At which pressure does the band gap of LuNbO4 (P-4m2) reach 1.318 eV, within 0.010 eV? Calculations with WC in FLEUR MaX-R8.1 answer this. Structures were relaxed beforehand with PBE. The available settings are limited to 0, 5, 10, 15 and 20 GPa.

First run at 20 GPa: 1.169 eV. The result of the first run, made at an end of the range, is too low. Only settings on one side are left, and 15 GPa comes next, giving 1.218 eV. The last two runs, joined by a straight line, put the target at about 4.8 GPa. The run at 5 GPa, nearest available, gives 1.323 eV. This is within the tolerance. The search is complete after three runs.